**Locating the biaxial strain in the (001) plane that yields a desired minimum direct gap for TiBr4 (C2/c)**

This section locates the biaxial strain in the (001) plane at which the calculated minimum direct gap of TiBr4 (C2/c) equals 2.095 eV, within 0.009 eV. All runs use r2SCAN+D3(BJ) in GPAW. Calculations are available only at -2.4, -1.2, 0, +1.2 and +2.4 %.

The search begins at 0 %, with a result of 2.045 eV. With the result below the target and only one point available, a run at +2.4 % tests the direction. It returns 2.130 eV. A straight line through the last two runs reaches the target at about +1.4 %. The nearest available setting, +1.2 %, gives 2.090 eV. This value falls inside the tolerance, which concludes the search.

All runs described above are listed below in the order performed.

```
strain (%)  minimum direct gap (eV)
0                             2.045
2.4                           2.130
1.2                           2.090
```